Determination of the biaxial strain in the (001) plane that yields a target mean nearest-neighbour distance in TaNbAl2O8 (Cm)

Using VASP at the PBE level, we search for the biaxial strain in the (001) plane at which the mean nearest-neighbour distance of TaNbAl2O8 (Cm) equals 1.8317 Å within 0.0007 Å. Calculations could be carried out only at -3, -2, -1 and 0 %.

An initial calculation at 0 % yields 1.8461 Å.

The value obtained so far is too high. Since stretching a crystal usually moves its atoms apart, the next run used -2 %, which gave 1.8365 Å.

A straight line through the last two runs reaches the target at approximately -3.0 %. The nearest available setting, -3 %, gives 1.8320 Å.

The result agrees with the target of 1.8317 Å within the tolerance, which concludes the search.